At which biaxial strain in the (001) plane does the c-axis Drude plasma energy of YZn (CsCl type) come to 4.590 eV, within 0.020 eV? We answer this with calculations using r2SCAN in the unnamed plane-wave code. Calculations were possible only at -2, -1, +1 and +2 %.

The first run, at -2 %, gives 4.714 eV.

Because the starting setting was already at the edge of the range, a result that is too high leaves the search with only one direction to move in. Trying -1 % next gives 4.599 eV.

Since the result now agrees with the target within the tolerance, no further runs are needed.